Which of these 12 crystals that contain niobium reaches a formation energy of -3.268 eV/atom, to within 0.100 eV/atom? To find out, we run PBEsol calculations in GPAW, one crystal after another. Each candidate's volume per atom is known from previous calculations and is listed below.

| candidate | volume per atom (Å³) |
|---|---|
| NbPbC2 (P-3m1) | 16.346 |
| HfNbCN (P-6m2) | 13.255 |
| NbW2Mo (P2/m) | 15.953 |
| TaNb3O8 (Cmmm) | 11.622 |
| NbW2 (P-3m1) | 16.159 |
| NbZn2Fe (P4/mmm) | 13.905 |
| NbW2Si6 (Fmmm) | 13.739 |
| Nb3Co3SiGe2 (P-62m) | 13.588 |
| Na2TaNbO6 (P4/mmm) | 12.270 |
| NbPF (Cmmm) | 15.813 |
| YScNb2O8 (P2) | 11.387 |
| ScNbSn4 (F222) | 21.191 |

Among crystals that contain niobium, a larger volume per atom has mostly gone with a higher formation energy in earlier results, and the search uses this to choose candidates. We start with NbPF, which gives -1.169 eV/atom. Too high, so we pick a candidate with a smaller volume per atom. YScNb2O8 has 11.387 Å³ and gives -3.203 eV/atom. Since the value is within the tolerance, this is the crystal the search was meant to find.